## Searching crystals of three elements for one with a wanted density

To find, among 12 crystals of three elements, the one with a density of 3.8 g/cm³, within 0.3 g/cm³, I calculated the candidates one by one using PET-OMat-S in UPET. The mean atomic mass was known beforehand for all candidates, and I have listed it in the table below.

```json
[
  {"candidate": "Mg14GaMo", "structure": "Amm2", "mean atomic mass (u)": 32},
  {"candidate": "BaCu2S2", "structure": "I4/mmm", "mean atomic mass (u)": 66},
  {"candidate": "Si4GeC3", "structure": "P-4m2", "mean atomic mass (u)": 28},
  {"candidate": "Zr3HfO8", "structure": "Amm2", "mean atomic mass (u)": 48},
  {"candidate": "TaBiO4", "structure": "P-4m2", "mean atomic mass (u)": 76},
  {"candidate": "FeNi4S8", "structure": "R-3m", "mean atomic mass (u)": 42},
  {"candidate": "BaSr2S3", "structure": "P-3m1", "mean atomic mass (u)": 68},
  {"candidate": "SnPb3S4", "structure": "Pm-3m", "mean atomic mass (u)": 109},
  {"candidate": "Fe3Ni4Hg", "structure": "Pmmm", "mean atomic mass (u)": 75},
  {"candidate": "Zr2Si3C5", "structure": "R3m", "mean atomic mass (u)": 33},
  {"candidate": "B5Sb3As2", "structure": "Imm2", "mean atomic mass (u)": 57},
  {"candidate": "MgCdS2", "structure": "P-4m2", "mean atomic mass (u)": 50}
]
```

Since earlier results for crystals of three elements show that a higher mean atomic mass mostly comes with a higher density, I let this guide the choice.

For Zr3HfO8, the first one I calculated, the result was 7.0 g/cm³. Being too high, the result pointed to a crystal with a lower mean atomic mass. That was Si4GeC3, at 28 u, with a result of 3.6 g/cm³. That makes this crystal the one being looked for, and the search stops here.